Calculations with PBE, carried out in VASP 6.6.1 for one candidate after another, are used to find which of 11 crystals that contain cadmium has a transverse speed of sound of 1.9 km/s within 0.1 km/s.

As a starting point, the volume per atom of each candidate is taken from earlier calculations and shown in the table.

| candidate | structure | volume per atom (Å³) |
|---|---|---|
| Zn3CdSe4 | P-43m | 25.067 |
| Cd2TeSe | P4/mmm | 26.291 |
| Ba3CdO4 | Pm-3m | 20.395 |
| Mg2BeCd2Te5 | R3m | 32.770 |
| Cd3TeSeS | Cm | 30.466 |
| Zn2CdHgS4 | P3m1 | 23.252 |
| Mg3Cd3Se5S | P3m1 | 27.709 |
| CaCdF4 | Pmmn | 13.904 |
| Zn2CdS3 | P3m1 | 22.097 |
| Cd3HgSe2S2 | Cm | 28.155 |
| MgCd2Te3 | I-4m2 | 35.647 |

Previous results for crystals that contain cadmium indicate that a larger volume per atom mostly comes with a lower transverse speed of sound. Candidates are chosen with this in mind. We begin with Cd3HgSe2S2, which gives 1.7 km/s. Below the target as it is, this result calls for a crystal with a smaller volume per atom. The choice falls on Zn3CdSe4, with 25.067 Å³, which gives 2.1 km/s. A straight line through the last two results puts the target at a volume per atom of about 26.611 Å³. Of the crystals left, Cd2TeSe comes nearest, at 26.291 Å³, and gives 1.8 km/s. With this result inside the tolerance, the search among the crystals stops here.